Adjusting the share of Sb replaced by As to reach a set lattice parameter c in AlGa4Sb5 (Imm2)

At which share of Sb replaced by As does the lattice parameter c of AlGa4Sb5 (Imm2) come to 5.833 Å, within 0.020 Å? This was determined from PBE calculations performed in GPAW. Runs are available at 0, 40, 60, 80 and 100 % and at no other settings.

The search started at 100 %, where the value obtained was 5.755 Å.

The result at the limiting setting was too low, which left a single direction open for the search. The value obtained with 80 % was 5.838 Å. The result is within the tolerance, and no further runs were needed. In total the search took two runs.